Task: find the biaxial strain in the (0001) plane that gives WMoS4 (P-6m2) a band gap of 0.79 eV, within 0.01 eV. The answer comes from PBE+D3(BJ) calculations done in the unnamed code. The available settings are 0, +0.75, +1.5 and +2.25 %, and no others can be run.

The first run, at 0 %, gives 0.81 eV. The first run used a setting at one end of the range, and its result was too high. Only settings on one side of it remain. The next run uses +1.5 % and gives 0.67 eV.

Since the target falls between the values at 0 % and +1.5 %, the next setting is +0.75 %. It gives 0.79 eV. That lies within the tolerance around the target of 0.79 eV. The search stops here.

All runs are collected here in the order they were carried out.

```
strain (%)  band gap (eV)
0                    0.81
1.5                  0.67
0.75                 0.79
```